For Na2S (antifluorite), the biaxial strain in the (001) plane is varied until the in-plane stress comes within 0.100 GPa of 1.219 GPa, with each setting calculated in VASP 6.6.1 at the PBEsol level. Runs are possible at the following settings only: -2, -1, +1 and +2 %.

The search is started at +1 %, where 0.611 GPa is found.

Because more stretching needs more tensile stress and the current value is too low, +2 % is chosen for the next run. It yields 1.197 GPa.

The target is thereby met within the tolerance, so no further runs are made.